Which pressure gives SnAsF (half-Heusler) a volume per atom of 18.7 Å³ within 0.1 Å³? Runs with PET-OMat-S in UPET answer this. Calculations can be run at 0, 1.5, 3 and 6 GPa and at no other settings.

At 0 GPa the value is 20.0 Å³. Current value: too high. Because pressure lowers the volume per atom, the search moves to 1.5 GPa and obtains 19.6 Å³. A straight line through the last two runs reaches the target at about 4.9 GPa. The nearest available setting, 6 GPa, gives 18.7 Å³. That matches 18.7 Å³ within tolerance, and the search stops here, after three runs.